# Adjusting the biaxial strain in the (001) plane to reach a set mean nearest-neighbour distance in Si4GeSn2C (Cm)

Using TPSS in VASP, we determined the biaxial strain in the (001) plane required for the mean nearest-neighbour distance of Si4GeSn2C (Cm) to equal 2.207 Å within 0.001 Å. Runs are available at -0.75, 0, +0.75 and +1.5 % and at no other settings.

At +0.75 %, the initial run gave a value of 2.220 Å. The next setting, -0.75 %, was selected on physical grounds: the value so far was too high, and stretching a crystal usually moves its atoms apart. This run gave 2.207 Å. The result is within the tolerance, and no further runs were needed. In total the search took two runs.